The question is which of 8 crystals that contain potassium reaches a band gap of 2.310 eV within 0.100 eV. Calculations with PBEsol+D3(BJ) in PySCF 2.15.1 address one candidate at a time. All crystal structures come from a prior relaxation with PBEsol.

For each candidate the mean atomic mass is known in advance:

```
candidate         structure  mean atomic mass (u)
CsKPb2Cl6            P4/mmm                  79.9
K2S            antifluorite                  36.8
CsKSn2Cl6            P4/mmm                  62.2
K2Se           antifluorite                  52.4
KBaF3      cubic perovskite                  46.7
CsKGe2Cl6            P4/mmm                  53.0
KH                rock salt                  20.1
K4SeS                P4/mmm                  44.6
```

Among crystals that contain potassium, a higher mean atomic mass mostly goes with a smaller band gap, according to earlier results. The search uses this.

1. The search begins with CsKGe2Cl6, which gives 0.496 eV.
2. Below target. KH, whose mean atomic mass is lower at 20.1 u, gives 3.110 eV.
3. A straight line through the last two results puts the target at a mean atomic mass of about 30.2 u. Nearest among those left: K2S (36.8 u), giving 2.474 eV.
4. The last two results, joined by a straight line, place the target near a mean atomic mass of 41.1 u. K4SeS, with 44.6 u, is closest of those left. Result: 2.308 eV.

This crystal matches the target of 2.310 eV. The search ends after four runs.